Our task is to find, among 10 crystals that contain nitrogen, a crystal with an effective electron mass of 0.30 mₑ, within 0.02 mₑ. Each candidate gets its own optB88-vdW calculation in CP2K 2026.2. The structures we start from come out of an earlier relaxation with r2SCAN, not with the method used here.

From earlier calculations we already have the band gap of each candidate, and we put them in a table.

```
candidate,structure,band gap (eV)
GaIn4BN6,Cm,0.61
Sc4InN5,I4/m,0.99
AlGa4N5,R3m,2.05
SrTe2C2N2,C2/c,2.34
Sc5InN6,C2/m,0.60
ScGaIn4N6,Cm,0.90
AlGa2N3,Immm,1.20
NaCNO,R3m,4.44
YGaIn4N6,Cm,0.63
Si4GeSnN8,Pm,3.02
```

Among crystals that contain nitrogen, a larger band gap mostly goes with a larger effective electron mass, judging by earlier results. That guides our choice here.

First up is ScGaIn4N6. It comes out at 0.14 mₑ. That lands too low. We choose AlGa2N3, which has a larger band gap of 1.20 eV, and get 0.28 mₑ. With 0.28 mₑ, AlGa2N3 meets the target of 0.30 mₑ, and we stop.